Calculations with r2SCAN in VASP 6.6.1 were run to find the pressure that brought the lattice parameter a of BAsO4 (I-4) to 4.20 Å within 0.02 Å. Runs were restricted to 0, 3, 6 and 9 GPa.

At 0 GPa, the initial run yielded 4.50 Å. Because pressure usually shortens the lattice parameters, and because the value so far was too high, the search continued with 3 GPa. This run gave 4.39 Å.

By linear estimate from the two latest runs, the target lay near 8.2 GPa. The next run used 9 GPa and gave 4.19 Å. The tolerance was met, and the search ended here.